Finding which of the 16 crystals that contain nitrogen has a mean nearest-neighbour distance of 2.1102 Å, within 0.0100 Å, meant calculating the candidates one after the other, which I did with PBE in Quantum ESPRESSO. For every candidate the mean atomic mass was already available, as the table below shows.

| candidate | structure | mean atomic mass (u) |
|---|---|---|
| InAlN2 | P4/mmm | 42.5 |
| WBrN | Cmmm | 92.6 |
| Sc2AlGaN4 | Pmm2 | 30.3 |
| Zr2Nb3CN4 | Immm | 52.9 |
| Ti2MoN3 | P-3m1 | 39.0 |
| ScInN2 | Cm | 46.9 |
| ScAlGaN3 | Imm2 | 30.6 |
| Y2Sc3GaN6 | Cm | 38.9 |
| Ga2AsN | Pmn2_1 | 57.1 |
| Zr2HfN3 | P2_1/m | 67.2 |
| YIn3N4 | R-3m | 61.2 |
| NbBiN2Cl2 | Cmmm | 66.8 |
| K5I2N | P4/mmm | 57.9 |
| ZrTi5N6 | C2/m | 34.6 |
| SiGeSn2C2N8 | Pm | 33.9 |
| TiNbRuN3 | P3m1 | 47.3 |

In earlier results for crystals that contain nitrogen, the ones with a higher mean atomic mass mostly have a larger mean nearest-neighbour distance too, so I picked candidates with that in mind.

The first candidate was Zr2Nb3CN4, with a mean nearest-neighbour distance of 2.2255 Å. Being too high, the result pointed to a crystal with a lower mean atomic mass. That was ScInN2, at 46.9 u, with a result of 2.1251 Å. Since the result was above the target, I moved to InAlN2, with a lower mean atomic mass of 42.5 u, and got 2.2253 Å. InAlN2 did not behave as the rule of thumb suggested and moved the result away from the target. Evidently the mean atomic mass is not the whole story, and I kept going. Since the result was above the target, I moved to ZrTi5N6, with a lower mean atomic mass of 34.6 u, and got 2.1115 Å. This is therefore the crystal the search was meant to find, reached after four runs.